This section looks for a maximum zone-centre phonon frequency without LO shift of 349.9 cm⁻¹ among 12 crystals of two elements, with a tolerance of 20.0 cm⁻¹. Calculations use SevenNet-0 in SevenNet and are done one by one.

For each candidate, the mean atomic mass is known in advance. The values are:

```
candidate          mean atomic mass (u)
ZnS (wurtzite)                     48.7
Pt2Sb3 (P6_3/mmc)                 151.1
V3Sb7 (Im-3m)                     100.5
CrSi2 (P6_222)                     36.1
CoCu7 (P-6m2)                      63.0
VAg3 (Cu3Au type)                  93.6
CaLi5 (P6/mmm)                     12.5
NiSn (CsCl type)                   88.7
ZrRu (CsCl type)                   96.1
Si15C (Amm2)                       27.1
NaN3 (R-3m)                        16.3
CoGe (CsCl type)                   65.8
```

Earlier data on crystals of two elements show a trend. A higher mean atomic mass mostly comes with a lower maximum zone-centre phonon frequency without LO shift.

We start with V3Sb7, which gives 152.2 cm⁻¹.

This is too low. A crystal with a lower mean atomic mass is next: NiSn, with 88.7 u. It gives 93.8 cm⁻¹.

The result for NiSn moved away from the target, against the rule of thumb. The mean atomic mass is not all that counts. The search continues. To bring the value up, a crystal with a lower mean atomic mass is chosen. This is CoGe (65.8 u), which gives 132.0 cm⁻¹.

To bring the value up, a crystal with a lower mean atomic mass is chosen. This is ZnS (48.7 u), which gives 296.7 cm⁻¹.

From a straight line through the last two points, the target lies near a mean atomic mass of 43.2 u. We take CrSi2, at 36.1 u, and get 356.4 cm⁻¹.

This meets the target of 349.9 cm⁻¹. The search ends here.